Here we have 12 films that contain manganese. We want one whose net spin moment per atom is 0.551 μB, give or take 0.040 μB. The runs use PBE in Quantum ESPRESSO, one candidate at a time.

The table shows the mean nearest-neighbour distance for each candidate. These values come from earlier calculations.

| candidate | crystal structure | film | mean nearest-neighbour distance (Å) |
|---|---|---|---|
| MnMo(100) | Cmmm | 6.2 Å | 2.54 |
| NbMnAs2(10-10) | – | 9 Å, As at the surface | 2.51 |
| Mn3CrB4(001) | – | 8 Å, Cr at the surface | 1.94 |
| MnCu(11-20) | R-3m | 6.4 Å | 2.56 |
| MnCoB2(100) | Pmn2_1 | 6.0 Å | 1.93 |
| VMnO4(100) | Cmmm | 12.7 Å | 1.84 |
| MnCoAs2(100) | Pmn2_1 | 3.4 Å | 2.36 |
| NbMnP2(10-10) | P-3m1 | 11.5 Å | 2.39 |
| CaMnO3(100) | Pnma | 10.7 Å | 1.93 |
| Mg2MnAu(0001) | – | 8 Å, Mn at the surface | 2.71 |
| MnCoPb(11-20) | P6_3/mmc | 6.7 Å | 2.64 |
| MnNi2(110) | I4/mmm | 5.6 Å | 2.46 |

Earlier results hold a useful hint for films that contain manganese. Those with a larger mean nearest-neighbour distance tend to have a larger net spin moment per atom. So the mean nearest-neighbour distance guides the search.

1. First we calculate NbMnAs2(10-10). Its net spin moment per atom is 0.879 μB.
2. The value is above the target. Next comes MnCoAs2(100), whose mean nearest-neighbour distance is smaller at 2.36 Å. The result is 0.560 μB.

It is within the tolerance, so the search ends with this crystal.